Searching films with (010) faces for a wanted ionisation energy

We search 10 films with (010) faces for one with an ionisation energy of 5.591 eV, allowing 0.100 eV either way. Each candidate is calculated on its own, with PBEsol in Quantum ESPRESSO. Before we start, it helps to look at the band gap of each candidate. These values come from earlier calculations:

| candidate | crystal structure | film | band gap (eV) |
|---|---|---|---|
| ScAlGaN3(010) | Imm2 | 6.5 Å | 1.881 |
| AlBN2(010) | Cm | 6.7 Å | 2.063 |
| ZrTiO4(010) | Pc | 9.9 Å | 3.610 |
| AlBPN(010) | Cm | 6.1 Å | 1.213 |
| LiYO2(010) | P2_1/c | 6.1 Å | 2.877 |
| TaAlO4(010) | Pbcn | 16.9 Å | 3.284 |
| Li3Al2GaO6(010) | C2/m | 4.3 Å | 2.432 |
| BaSrI2F2(010) | P2_1/m | 6.8 Å | 4.036 |
| SiGe3(010) | Imm2 | 13.1 Å, H-capped | 0.361 |
| La3YO6(010) | Cm | 5.8 Å | 2.578 |

Earlier results for films with (010) faces show that those with a larger band gap mostly have a higher ionisation energy. We use this to guide our choice.

We start with La3YO6(010). Its ionisation energy comes out as 3.876 eV. Too low. So we look for a larger band gap and choose BaSrI2F2(010), at 4.036 eV. Its result is 5.604 eV. This crystal matches the target of 5.591 eV, so we are done after two runs.